This section identifies which of 11 crystals of space group Fmm2 has a mean nearest-neighbour distance of 2.4717 Å, within 0.0200 Å. We calculated candidates one by one with PBEsol in VASP.

Below, the candidates are listed with their known mean atomic mass.

```
candidate     mean atomic mass (u)
Cs2Cu2Br3Cl3                  73.9
Ag2HgSnTe4                   130.7
CoNi3B2                       42.8
Cs2Ni3P2I2                    84.2
Si3Ge2C3                      33.2
AlGa3As2N2                    51.8
Co5Ir3Mo8                    102.4
Al3NiCu2                      44.5
ZrTa2NbSi2                   100.4
Al3InNi2                      52.2
Sc2Ag2TeSe3                   83.8
```

Among crystals of space group Fmm2, a higher mean atomic mass mostly goes with a larger mean nearest-neighbour distance, according to earlier results. This trend guided the search. The first calculation, for Cs2Ni3P2I2, gives 2.5894 Å. To lower the result, we chose Cs2Cu2Br3Cl3, whose mean atomic mass is lower (73.9 u). This gives 2.5264 Å. The result exceeds the target. Al3InNi2, with its lower mean atomic mass of 52.2 u, gives 2.5049 Å. The value is too high. The next candidate, AlGa3As2N2, has a lower mean atomic mass of 51.8 u and gives 2.1001 Å. The search ended without a match. From the results so far and the search rule, the wanted crystal should have a mean atomic mass between 51.8 u and 52.2 u. None of the untried candidates lies in this range. The closest result was that of Al3InNi2, with 2.5049 Å.